The question is which pressure brings the density of Ta3VO10 (Pm) to 6.870 g/cm³, within 0.020 g/cm³. Calculations with PBEsol in VASP 6.6.1 answer it. Runs are possible only at 0, 2.5, 5 and 10 GPa.

Run one is at 10 GPa. It gives 7.006 g/cm³. The value so far is too high. It is known that pressure raises the density. This points to 5 GPa. The run there gave 6.857 g/cm³.

The value falls inside the tolerance. The search took two runs in all. For an exact 6.870 g/cm³, interpolation between runs suggests about 5.44 GPa.